Goal: among 15 crystals that contain sulfur, one with a minimum direct gap of 1.06 eV, within 0.10 eV. Candidates run one by one with HSE06+D3 in VASP.

Each candidate with its known mean atomic mass:

| candidate | mean atomic mass (u) |
|---|---|
| Y2Bi2Te3S3 (Pm) | 107.5 |
| H6C8S (P2_1) | 8.9 |
| GaS (P6_3/mmc) | 50.9 |
| MoS2 (P6_3/mmc) | 53.4 |
| H2C7S6 (P-1) | 18.6 |
| NbS3 (P-1) | 47.3 |
| SF6 (Im-3m) | 20.9 |
| Ga2Bi2Te3S3 (Pm) | 103.6 |
| AlGePS (P3m1) | 40.7 |
| WS2 (R3m) | 82.7 |
| Sc2Te2S (R-3m) | 75.4 |
| W2TeSe2S (P3m1) | 114.2 |
| In2Bi2Te3S3 (Pm) | 112.7 |
| H5C9SClO (P-1) | 11.6 |
| ZrHf4S10 (C2/m) | 75.1 |

Earlier results for crystals that contain sulfur show that those with a higher mean atomic mass mostly have a smaller minimum direct gap. This guides the choice.

Beginning with Y2Bi2Te3S3, the result is 1.21 eV. The result is too high, so In2Bi2Te3S3 follows, its mean atomic mass higher at 112.7 u. Result 1.12 eV. Done: In2Bi2Te3S3 gives 1.12 eV, in two runs.